Calculations with MACE-MPA-0 in MACE are used to find the strain along [0001] under uniaxial stress at which the maximum zone-centre phonon frequency without LO shift of SiGe (wurtzite) comes to 332.99 cm⁻¹, within 0.70 cm⁻¹. The choice is limited to -3.6, -2.4, -1.2 and 0 %, since these are the only settings at which runs can be made.

The first run, at 0 %, gives 319.70 cm⁻¹. The search began at the edge of the available settings, where the result came out too low. This leaves one direction open, and the run with -1.2 % gives 323.57 cm⁻¹. The last two results, joined by a straight line, reach the target at about -4.1 %. A run at -3.6 %, the nearest setting, gives 332.71 cm⁻¹. The target, 332.99 cm⁻¹, is reached within the tolerance, so the search ends.